For GaAlN2 (R-3m), the longitudinal speed of sound depends on the strain along [0001] under uniaxial stress. Using PBEsol in Quantum ESPRESSO 7.5, we search for the strain along [0001] under uniaxial stress that gives 9.053 km/s, within 0.010 km/s. Consider only -0.8, 0, +0.8 and +1.6 %, since runs at any other setting are not possible here.

A first calculation at 0 % gives 9.136 km/s. The first value lies above the target. A second run at +1.6 % is needed to find the direction, and it yields 8.953 km/s. A linear estimate based on the last two runs gives about +0.73 %. At +0.8 %, the nearest available setting, the result is 9.047 km/s. The tolerance is satisfied, and the search is complete.